Target: a volume per atom of 14.78 Å³ for PbZrO3 (Amm2), within 0.02 Å³. To get there, the biaxial strain in the (001) plane is changed and each run is calculated in the chgnet package with CHGNet 0.3.0+D3(BJ). The available settings are -1.6, -0.8, 0, +0.8 and +1.6 %, and no others can be run.

At −0.8 % the result is 14.88 Å³. Stretching a crystal usually gives it more volume. With the value too high, that points to −1.6 % as the next setting. Result: 14.78 Å³. This meets the target of 14.78 Å³. Search ends.